The aim of this part of the work was to locate the share of F replaced by Cl for which the lattice parameter a of LiF (rock salt) equals 4.441 Å within a tolerance of 0.050 Å. The calculations were carried out with PBE in Quantum ESPRESSO 7.5. Since runs are possible only at 0, 25, 50, 75 and 100 %, the answer is restricted to these values.

The first calculation, at 100 %, gives 5.151 Å. With the first run at the edge of the range giving too high a value, the search could continue in one direction only, and the run at 75 % then gave 4.963 Å. A straight line through the last two results reaches the target at about 6 %. The nearest available setting is 0 %, which gives 4.063 Å. Drawing a straight line through the last two points suggests that the target is reached at roughly 31 %. At the nearest available setting, 25 %, the calculation yields 4.447 Å. The result is thus within the tolerance, and the search concluded after four runs in total.